The question is which of 10 crystals of space group P1 reaches a minimum optical phonon frequency of 17.21 cm⁻¹, within 4.00 cm⁻¹. I compute the candidates one by one with PET-OMat-S in UPET 0.3.1.

From earlier calculations, I already have the bulk modulus for every candidate:

| candidate | bulk modulus (GPa) |
|---|---|
| MgW2P2O10 | 81 |
| Ag4SiGeS6 | 50 |
| TlAgTeS | 37 |
| YSc2GaN4 | 141 |
| Zn4Si2GeSnN8 | 163 |
| PtPb3P2 | 50 |
| Mg3Si2Ge2SnN8 | 139 |
| Zn2HgTe3 | 37 |
| ScAgTeS | 39 |
| Al3Ga3AsP5 | 76 |

For crystals of space group P1, a higher bulk modulus has mostly gone with a higher minimum optical phonon frequency in earlier results, and this guided my choice.

Ag4SiGeS6 comes first, and its minimum optical phonon frequency is 22.88 cm⁻¹. Too high, so next comes ScAgTeS with a lower bulk modulus of 39 GPa, giving 19.19 cm⁻¹. So this crystal is the one I was looking for, found after two runs.